The aim is the pressure at which TiB2 (P6/mmm) has a lattice parameter c of 3.190 Å (tolerance 0.002 Å). Runs were done with PBE in ABINIT. The setting can only take the values 0, 2.5, 5 and 7.5 GPa.

First run, at 0 GPa: 3.227 Å. Current result: too high. Pressure usually shortens the lattice parameters, so the correction points one way, and 2.5 GPa is the next run. It gives 3.214 Å. Fitting a line through the last two results puts the target near 7.1 GPa. I ran the nearest setting, 7.5 GPa: 3.189 Å. The target was 3.190 Å, and this result is within the tolerance, which ends the search.

The table below lists every run from this procedure in the order it was carried out.

\begin{tabular}{lr}
\hline
pressure (GPa) & c (Å) \\
\hline
0 & 3.227 \\
2.5 & 3.214 \\
7.5 & 3.189 \\
\hline
\end{tabular}